### Selecting from crystals of space group P6_3/mmc that contain oxygen by mean nearest-neighbour distance

Exercise: which of 11 crystals of space group P6_3/mmc that contain oxygen has a mean nearest-neighbour distance of 2.05 Å, within 0.01 Å? The mean nearest-neighbour distance is calculated one candidate at a time with PET-MAD-S 1.6+D3(BJ) in UPET.

Known values of the mean atomic mass for the candidates are as follows.

| candidate | mean atomic mass (u) |
|---|---|
| GaCuO2 | 41.32 |
| MgO | 20.15 |
| GaInO2 | 54.14 |
| GaAgO2 | 52.40 |
| LiGaO2 | 27.17 |
| AlInO3 | 37.96 |
| LiO | 11.47 |
| Ba3BPO3 | 62.72 |
| WO2 | 71.95 |
| InCuO2 | 52.59 |
| GaInO3 | 46.51 |

Earlier results for crystals of space group P6_3/mmc that contain oxygen show that those with a higher mean atomic mass mostly have a larger mean nearest-neighbour distance. This guides the choice of the next candidate. For GaInO3, the first candidate, the calculation gives 1.98 Å. This is too low, so a crystal with a higher mean atomic mass is tried next: Ba3BPO3, whose mean atomic mass is 62.72 u. It gives 2.14 Å. A linear estimate based on the last two runs points to a mean atomic mass of about 53.60 u. GaInO2, at 54.14 u, is the nearest remaining choice and gives 2.06 Å. Since this agrees with the target 2.05 Å, the crystal sought has been found.